Aim: find the biaxial strain in the (111) plane at which the volume per atom of MnCo2Si (Heusler) reaches 11.056 Å³, within 0.030 Å³. Calculations with PBEsol in VASP answer this. Runs are possible only at -2, -1, 0, +1 and +2 %.

The first run, at 0 %, gives 10.741 Å³. The value so far is too low. Since stretching a crystal usually gives it more volume, the next setting is +1 %. It gives 10.894 Å³. A linear estimate from the last two runs gives about +2.1 %. The run is made at +2 %, the nearest setting. Result: 11.053 Å³. The target 11.056 Å³ is met within the tolerance. The search ends here.